For Sb2Te2Se (single layer), the biaxial strain in its plane is sought at which the ionisation energy equals 5.08 eV to within 0.01 eV. The calculations employ PBE and were run in GPAW. Runs are possible at -0.5, 0, +0.5 and +1 % and at no other settings.

The initial run was made at 0 % and produced 5.01 eV. The value falls short of the target, but from one run it cannot be told which way to go. A second calculation at +1 % was carried out for this reason and yielded 5.08 eV. The search is therefore complete, having required two runs in total.